For ZnGeO3 (R3c), the biaxial strain in the (10-10) plane is varied until the mean nearest-neighbour distance lies within 0.0010 Å of 1.9152 Å. The mean nearest-neighbour distance at each setting is calculated with PET-OMat-S+D3(BJ) in UPET 0.3.1. Runs are available only at -2, -1, 0, +1 and +2 %.

The search starts at 0 %, where the value is 1.9086 Å. The current value is too low, and stretching a crystal usually moves its atoms apart. This points to +1 % as the next setting. It gives 1.9122 Å. A linear estimate from the last two runs puts the target near +1.8 %. The closest setting available is +2 %, and it yields 1.9154 Å. The result matches the target of 1.9152 Å within the tolerance, so the search stops after three runs.